Target: a volume per atom of 11.089 Å³ ± 0.020 Å³ for ZrHf3Nb2N6 (P3m1). Parameter varied: biaxial strain in the (0001) plane. Method: PBE, VASP. The protocol allows calculations at -3, -2, -1 and 0 % and at no intermediate or further settings.

Run 1, at 0 %, gives 11.447 Å³. At this stage the result is too high, and stretching a crystal usually gives it more volume. Setting -2 % is therefore run next. It gives 11.215 Å³. On a linear estimate the target lies at about -3.1 %. Of the settings available, -3 % is nearest. It gives 11.097 Å³. This is within the tolerance, and the search ends.